# Screening crystals of space group P-3m1 that contain tantalum by density of states near the Fermi level

Which of these 9 crystals of space group P-3m1 that contain tantalum has a density of states near the Fermi level of 1.5 states/eV per atom, within 0.1 states/eV per atom? We find out by running PBEsol in VASP 6.6.1 on one candidate at a time.

Here is the volume per atom for each candidate, taken from earlier calculations.

| candidate | volume per atom (Å³) |
|---|---|
| Ti2TaC2N | 10.09 |
| ZrTa | 19.87 |
| Hf2TaC2N | 11.49 |
| ZrTa2SiC2 | 13.48 |
| TaNb2P3 | 15.81 |
| TaAl | 16.94 |
| Zr2TaC2N | 11.80 |
| ZrTaAlC | 15.49 |
| Ta2Nb | 17.61 |

Earlier results for crystals of space group P-3m1 that contain tantalum show that those with a larger volume per atom mostly have a higher density of states near the Fermi level. We use that to pick which candidate to try.

We begin with Ti2TaC2N and get 0.4 states/eV per atom. Since we're below the target, we try Ta2Nb, with its larger volume per atom of 17.61 Å³. It gives 1.3 states/eV per atom. We take a linear estimate through the last two results: a volume per atom of about 19.28 Å³. The best match left is ZrTa, at 19.87 Å³, which gives 1.5 states/eV per atom. This crystal meets 1.5 states/eV per atom, and we need to look no further.